The aim is to find the biaxial strain in the (11-20) plane at which the volume per atom of Si3N4 (P6_3/m) reaches 10.890 Å³, to within 0.020 Å³. This is determined from calculations with MACE-MPA-0 in MACE 0.3.16. Runs can be carried out at 0, +0.75, +1.5 and +2.25 %, and nowhere in between.

The initial calculation, at 0 %, returns 10.582 Å³.

At this stage the result is too low. It is known that stretching a crystal usually gives it more volume, so the search moved to +1.5 %, which gave 10.790 Å³.

The last two runs, joined by a straight line, reach the target at approximately +2.22 %. The next run is therefore at +2.25 %, which gives 10.894 Å³.

This lies within the tolerance, so the search ends here.